This search covers 13 crystals that contain arsenic. The target transverse speed of sound is 3.35 km/s, within 0.08 km/s. Candidates are calculated one after the other with MACE-MPA-0 in MACE 0.3.16. Table: volume per atom for each candidate, from earlier calculations.

| candidate | structure | volume per atom (Å³) |
|---|---|---|
| ZrHfNi8As4 | Cmmm | 13.54 |
| Al3As2P | P3m1 | 22.42 |
| AlGaInAs3 | Cm | 25.53 |
| Rb4ZnAsP | R3m | 40.45 |
| Al4AsP3 | Cm | 21.27 |
| Al4Bi2SbAs | P-4m2 | 29.71 |
| Ti2AsC | R-3m | 13.29 |
| Ga3As2P | Imm2 | 22.64 |
| Ca3AsN | Pm-3m | 21.65 |
| Al3Ga4As6P | I-4m2 | 23.10 |
| Al4SbAs2P | R3m | 23.94 |
| RuAsP | Pmn2_1 | 15.81 |
| Al2Ga6As7N | P3m1 | 22.09 |

Earlier data on crystals that contain arsenic: volume per atom and transverse speed of sound mostly move in opposite directions. So a larger volume per atom points to a lower transverse speed of sound. This guides the selection.

1. Start with RuAsP. The run gives 3.94 km/s.
2. Too high. So the next candidate has a larger volume per atom. This is Al4AsP3, at 21.27 Å³. Result: 3.98 km/s.
3. Al4AsP3 moved the value away from the target, against the rule of thumb. The volume per atom alone does not decide the result. The search continues. As the value lies above the target, AlGaInAs3 is selected, having a larger volume per atom of 25.53 Å³. It gives 2.36 km/s.
4. A straight line through the last two results puts the target at a volume per atom of about 22.93 Å³. Of the candidates left, Al3Ga4As6P comes nearest with 23.10 Å³, and it gives 2.88 km/s.
5. A linear estimate places the target near a volume per atom of 20.90 Å³. The next candidate is Ca3AsN (21.65 Å³), the closest of those remaining, with a result of 3.80 km/s.
6. This is too high. The next choice is Al3As2P, whose volume per atom is larger, at 22.42 Å³. It gives 3.39 km/s.

This is the crystal we were looking for. No further candidate is needed.